rev-vdW-DF2 calculations in VASP are used to find the pressure at which As4SeO (Pc) has a change in volume per atom of -3.59 %, to within 0.40 %. Only the settings 1, 2, 3 and 4 GPa are open for runs.

First run at 4 GPa: -8.20 %. First run at an extreme setting: the value is too low. All remaining settings lie on one side of it. Next is 2 GPa, with a result of -4.74 %.

From a linear estimate, the target lies at about 1.3 GPa. Running the nearest setting, 1 GPa: -2.60 %. No setting meets the tolerance. The target of -3.59 % lies between the results for 1 GPa and 2 GPa, two neighbouring settings, but neither is close enough. The closer one is 1 GPa, at -2.60 %. A straight line between the two results reaches -3.59 % at about 1.5 GPa.